# Solution: choosing the biaxial strain in the (0001) plane that gives ZnBeO2 (P3m1) its wanted birefringence

The task is to find the biaxial strain in the (0001) plane at which ZnBeO2 (P3m1) has a birefringence of 0.0630, within 0.0020. The runs use PBE in VASP 6.6.1. Results can be obtained for -1.5, -0.75, 0, +0.75 and +1.5 %, and for no other settings.

At 0 %, the first run gives 0.0533.

Since the value is too low and a single run gives no direction, a second run follows at −0.75 %, with 0.0633.

This is within the tolerance, so the search ends here.

By interpolation, the setting for exactly 0.0630 is about −0.728 %.